Adjusting biaxial strain in the (010) plane to reach a set density for MnFe3 (Pmm2)

Question: at which biaxial strain in the (010) plane does the density of MnFe3 (Pmm2) reach 9.21 g/cm³, within 0.02 g/cm³? Answered by calculations with PW91 in SIESTA 5.4.2. Runs can be set up at -1.6, -0.8, 0, +0.8 and +1.6 %. Intermediate settings are not possible.

Starting at -0.8 %, the result is 9.09 g/cm³. The value is too low. Stretching a crystal usually lowers its density, so the search moves to -1.6 %, which gives 9.21 g/cm³. The target was 9.21 g/cm³, and this result is within tolerance. Done.